Which of 13 films that contain zinc has a surface energy of 0.820 J/m², within 0.030 J/m²? To answer this, candidates are calculated one after another using HSE06 in the unnamed plane-wave code.

The mean nearest-neighbour distance of each candidate is known from earlier calculations and is listed below.

| candidate | crystal structure | film | mean nearest-neighbour distance (Å) |
|---|---|---|---|
| ZnBeTe2(110) | I-42d | 4.1 Å | 2.4132 |
| ZnCd4Te4Se(100) | I-4m2 | 9.0 Å | 2.6925 |
| Zn2Cd2SeS3(11-20) | R3m | 10.0 Å | 2.3977 |
| ZnHgSe2(100) | Pna2_1 | 7.2 Å | 2.4523 |
| ZnGaAgSe3(010) | Cm | 10.0 Å | 2.4276 |
| ZnCN2(110) | I-42d | 15.5 Å | 1.4015 |
| Mg2ZnSe2S(100) | Cmc2_1 | 18.5 Å | 2.4346 |
| Mg2ZnCd2S5(100) | Imm2 | 4.0 Å | 2.3541 |
| ZnAl4As4Se(11-20) | R3m | 6.0 Å | 2.4158 |
| Mg2ZnCdSe4(100) | I-42m | 5.9 Å | 2.3866 |
| ZnInAsTe(11-20) | R3m | 4.3 Å | 2.5067 |
| ZnGeO3(001) | Pnma | 7.5 Å | 1.8904 |
| ZnAlPS(11-20) | R3m | 9.6 Å | 2.2999 |

The choice is guided by earlier results for films that contain zinc, in which a larger mean nearest-neighbour distance usually accompanies a lower surface energy.

1. The first candidate is ZnHgSe2(100), whose surface energy comes out at 0.204 J/m².
2. This is too low, so a crystal with a smaller mean nearest-neighbour distance comes next: ZnGeO3(001), whose mean nearest-neighbour distance is 1.8904 Å. It gives 1.213 J/m².
3. This is too high, so a crystal with a larger mean nearest-neighbour distance comes next: ZnAlPS(11-20), whose mean nearest-neighbour distance is 2.2999 Å. It gives 0.734 J/m².

The search ends without a match. Judging by the results so far and the rule used to guide the search, the sought crystal should have a mean nearest-neighbour distance between 1.8904 Å and 2.2999 Å, yet none of the untried candidates falls within that range. The closest result was that of ZnAlPS(11-20), at 0.734 J/m².